For Ti3IrSi4 (Pm), the biaxial strain in the (001) plane giving a strain normal to the plane of 0.6 %, with a tolerance of 0.1 %, was searched for. The calculations were carried out at the PBEsol level using VASP. For this search, computations are limited to the settings -1, -0.5, +0.5 and +1 %.

The first run, at −1 %, gave 1.3 %.

So far the result is too high. It is known that a crystal that is stretched in a plane usually gets thinner across it. Accordingly, −0.5 % is chosen as the next setting, and 0.6 % is obtained. This lies within the tolerance, and the search is ended.